The 12 crystals of three elements are searched for a maximum zone-centre phonon frequency without LO shift of 268.4 cm⁻¹, within 20.0 cm⁻¹, by calculating one candidate at a time with PET-OMat-S+D3(BJ) in UPET. For each candidate, the bulk modulus from earlier calculations is as follows.

```
candidate	bulk modulus (GPa)
In5As4P (Cm)	55.5
CdHg3I8 (P-42m)	14.2
AlGa4Sb5 (R3m)	49.3
Ba2PI (R-3m)	27.0
BiSbS2 (P3m1)	39.4
ScIn2N3 (Cmc2_1)	130.2
In2SbI (P6_3mc)	17.0
Si3Ge4Pb (Amm2)	57.5
Sc4InN5 (C2/m)	198.7
LaYSe3 (Pnma)	57.4
Ga3InSe4 (Cm)	30.5
Al4As3P (R3m)	76.2
```

In earlier results for crystals of three elements, the maximum zone-centre phonon frequency without LO shift is mostly higher where the bulk modulus is higher. Candidates are chosen accordingly.

1. Starting with In5As4P gives 304.6 cm⁻¹.
2. The result is too high, so BiSbS2 follows, with a lower bulk modulus of 39.4 GPa. It yields 262.6 cm⁻¹.

With the result inside the tolerance of the target, this crystal is the one sought. The search took two runs.